Among 11 crystals that contain arsenic, the aim was to find one with a Debye temperature of 374.5 K, within 10.0 K. Each candidate was calculated separately with MACE-MPA-0 in MACE. The following table lists the candidates with their mean atomic mass, which did not need to be calculated.

| candidate | structure | mean atomic mass (u) |
|---|---|---|
| Al3In2SbAs4 | Cm | 73.2 |
| Al4B2As5P | Cm | 44.6 |
| Al3Ga4As6P | I-4m2 | 60.0 |
| GaIn5SbAs5 | P3m1 | 95.0 |
| In4SbAsN2 | P3m1 | 85.5 |
| LuScAs2O8 | I-4m2 | 41.5 |
| Ga7SbAs8 | Pm | 75.6 |
| GaB6As | C2 | 26.2 |
| Mg2AuAs | Heusler | 80.1 |
| Al3Sb3As4P2 | Cm | 67.3 |
| Al3BSb2As2 | Pmm2 | 60.6 |

Earlier results showed a trend for crystals that contain arsenic: those with a higher mean atomic mass mostly had a lower Debye temperature. This guided which candidate was tried.

1. The first calculation was for Al3Ga4As6P, and the result was 336.2 K.
2. This was too low, so a crystal with a lower mean atomic mass was chosen next: Al4B2As5P, whose mean atomic mass was 44.6 u. It gave 368.8 K.

This identified the crystal that had been sought, so no more candidates were checked.